Using VASP with PBE+U, the volume per atom was computed candidate by candidate to find which of 12 crystals of space group Cm that contain oxygen comes to 11.69 Å³ within 0.20 Å³.

The table that follows gives the mean atomic mass of each candidate, known in advance.

| candidate | mean atomic mass (u) |
|---|---|
| CsNiSn3O8 | 52 |
| KTi3FeO8 | 28 |
| V4AgO10 | 31 |
| Ba5Cr3Fe2O14 | 49 |
| Ta6FePb2O18 | 68 |
| Co5B3O9F | 27 |
| LiV2Bi3O8 | 62 |
| Rb4VSbO5 | 54 |
| Ti3FeAgO8 | 33 |
| Ti3TlNiO8 | 41 |
| VZn3AlO6 | 34 |
| Na6Ni5Ag2O10 | 35 |

Earlier results for crystals of space group Cm that contain oxygen show that those with a higher mean atomic mass mostly have a larger volume per atom. This trend guided the choice of candidates.

Calculation starts with Ba5Cr3Fe2O14, which gives 14.65 Å³.

Too high. A crystal with a lower mean atomic mass is chosen, Ti3TlNiO8 (41 u), and gives 11.78 Å³.

Hence this crystal is the one being looked for, and no further candidates need to be examined.